My aim is a crystal among 9 crystals of four elements with a minimum direct gap of 0.56 eV, give or take 0.05 eV. I run LDA calculations in Quantum ESPRESSO for one candidate after another.

Earlier calculations already provide the formation energy of each candidate. I list these values here.

| candidate | structure | formation energy (eV/atom) |
|---|---|---|
| La2TiRuO6 | Fm-3m | -3.09 |
| BaCaPt3O8 | R3m | -1.62 |
| Mg3BeHg3Te7 | R3m | -0.41 |
| Al2GaAsP2 | P3m1 | -0.50 |
| ZnCd2SeS2 | Cm | -0.68 |
| Cs2NaScF6 | Fm-3m | -3.55 |
| Al2InSb2As | I-4m2 | -0.19 |
| Ta2VSbO10 | Pm | -2.60 |
| CaMg2PN | P4/mmm | -1.01 |

For crystals of four elements, the minimum direct gap is mostly smaller where the formation energy is higher, according to earlier results. This guided my choice. Starting with Ta2VSbO10, I get 1.30 eV for the minimum direct gap. Since the result is too high, I moved to BaCaPt3O8, whose formation energy is higher at -1.62 eV/atom. The result is 0.58 eV. This meets the target: BaCaPt3O8 gives 0.58 eV, after two runs in total.